### Searching crystals of four elements for a chosen band gap

One by one, 10 crystals of four elements are calculated with r2SCAN in VASP 6.6.1, with the goal of finding a band gap of 1.74 eV within 0.08 eV. The crystal structures entering these calculations had been relaxed with PBE in a prior step.

The following table gives the mean atomic mass, already available for all candidates.

```
candidate   structure  mean atomic mass (u)
ZrHfSnO6         P3m1                  53.8
Cd6TeSe2S3     P4/mmm                  88.0
KLi2AuO2         Imm2                  47.0
HfTi2Ge3O9       P4mm                  42.4
WMoSi3Ge         Amm2                  72.8
KMoAsCl2        P-6m2                  56.2
ZnGaAgAs2        P2/m                  78.6
Hf2Ta2CN3       P-6m2                  96.6
TaPb2SbO6       Fm-3m                  81.3
Ti4SN4O            Cm                  29.6
```

Earlier results for crystals of four elements show that those with a higher mean atomic mass mostly have a smaller band gap. This trend guides the choice among the candidates.

Starting with KMoAsCl2, we obtain a band gap of 0.00 eV. Since the value is too low, we move to a crystal with a lower mean atomic mass, namely Ti4SN4O at 29.6 u. Its result is 2.03 eV. Since the value is too high, we move to a crystal with a higher mean atomic mass, namely HfTi2Ge3O9 at 42.4 u. Its result is 1.76 eV. The search thus ends with this crystal, which matches the target of 1.74 eV within the tolerance. In total it took three runs.